Target: a band gap of 0.75 eV for InP (zinc blende), within 0.01 eV. Setting: biaxial strain in the (001) plane. Method: SCAN in GPAW 26.7.0. The available settings are limited to -2, -1, 0, +1 and +2 %.

First up is -2 %, giving 1.02 eV. Run one used an extreme setting, and its value was too high. That leaves settings on one side only, and 0 % comes next, giving 0.99 eV. Right direction, but still short of the target. The next run is further along, at +1 %, and gives 0.87 eV. By a linear estimate from the last two points, the target sits at about +2.0 %. The run at +2 %, the closest available, gives 0.75 eV. This result is within tolerance, and the search is done.